The question is this. At which biaxial strain in the (110) plane does the volume per atom of GaN (rock salt) reach 9.54 Å³, within 0.02 Å³? Calculations with r2SCAN+rVV10 in the unnamed code will answer it. Runs are possible at -1.5, -0.75, 0, +0.75 and +1.5 %, and at no other setting.

A first calculation at 0 % yields 9.32 Å³. So far the result is too low. It is known that stretching a crystal usually gives it more volume. The search therefore moves to +0.75 %. The value there is 9.43 Å³. The last two runs define a straight line. It meets the target at roughly +1.50 %. The closest setting available is +1.5 %, with a result of 9.54 Å³. This lies within the tolerance of the target, so the search ends.

The table below lists all runs described above, in the order in which they were made.

```
strain (%)  volume per atom (Å³)
0                           9.32
0.75                        9.43
1.5                         9.54
```